At which biaxial strain in the (0001) plane does the volume per atom of Ge7Sn3 (R3m) come to 28.623 Å³, within 0.050 Å³? Calculations with PET-OMat-S in UPET are used to answer this. Only the settings 0, +0.75, +1.5 and +2.25 % were available for the runs.

With the setting at 0 %, the first result is 27.705 Å³. The value so far is too low. Since stretching a crystal usually gives it more volume, the next setting is +1.5 %, which gives 28.334 Å³.

The last two runs, joined by a straight line, point to about +2.19 %. The run is made at +2.25 %, the nearest available setting, with a result of 28.658 Å³. With this value inside the tolerance, the search stops after three runs.